# Identifying a crystal with a given Debye temperature among crystals that contain oxygen

Using PBE in the unnamed plane-wave code, we calculated the Debye temperature for one candidate at a time in order to find which of 12 crystals that contain oxygen reaches 731.00 K within 10.00 K. Earlier calculations provide the volume per atom of each candidate. These are collected in the following table.

```
candidate   structure  volume per atom (Å³)
Sc2InCuO4       P-6m2                13.873
TaNbP2O10        P4mm                12.446
NaLaZr2O6        Cmmm                13.857
HfTiPb2O6        P4mm                14.036
Al3InO6            R3                 9.733
ScGaSi2O7          C2                11.179
LaGaB2O6           R3                12.039
V2In4O7         P-3m1                18.366
BaSrHfTiO6       Pmm2                13.757
Ti2ZnGeO6          R3                11.373
BaSnSO2        P4/mmm                18.495
CaWO4        I4_1/amd                15.527
```

In previous work on crystals that contain oxygen, crystals with a larger volume per atom were found for the most part to have a lower Debye temperature. This observation informed the order in which candidates were examined.

The search started with TaNbP2O10, yielding 499.89 K. To raise the value, a candidate with a smaller volume per atom was selected. Al3InO6, with 9.733 Å³, gave 724.14 K. As the value lies within the tolerance, this is the crystal sought, found after two runs.